Calculations with PBE in VASP 6.6.1 are used to search 9 crystals with the cubic Laves structure for one with a bulk modulus of 47.6 GPa, within 5.0 GPa. Only one candidate is calculated at a time.

For each candidate, the volume per atom has been calculated previously. These values are collected in the table.

```json
[
  {"candidate": "CaPd2", "volume per atom (Å³)": 19.3},
  {"candidate": "V2W", "volume per atom (Å³)": 14.2},
  {"candidate": "MgW2", "volume per atom (Å³)": 18.3},
  {"candidate": "NbZn2", "volume per atom (Å³)": 15.2},
  {"candidate": "CaNi2", "volume per atom (Å³)": 15.6},
  {"candidate": "CsP2", "volume per atom (Å³)": 24.4},
  {"candidate": "LuAl2", "volume per atom (Å³)": 19.5},
  {"candidate": "HfZn2", "volume per atom (Å³)": 16.5},
  {"candidate": "MgCd2", "volume per atom (Å³)": 22.9}
]
```

The selection is guided by earlier results for crystals with the cubic Laves structure, in which a larger volume per atom mostly accompanies a lower bulk modulus. The search is begun with CaNi2, for which 91.2 GPa is obtained. A value above the target calls for a crystal with a larger volume per atom. The choice falls on MgW2 (18.3 Å³), which yields 165.5 GPa. The result for MgW2 has moved away from the target, contrary to the rule of thumb, so the volume per atom is evidently not all that matters. The search is nevertheless continued. As the result is too high, CsP2 is taken next, its volume per atom of 24.4 Å³ being larger. The calculation gives 41.4 GPa. From a linear estimate based on the last two results, the target should be met at a volume per atom near 24.1 Å³. The closest candidate left is MgCd2, with 22.9 Å³, for which 46.2 GPa is obtained. This crystal meets the target within the tolerance, and no further candidates are examined after four runs.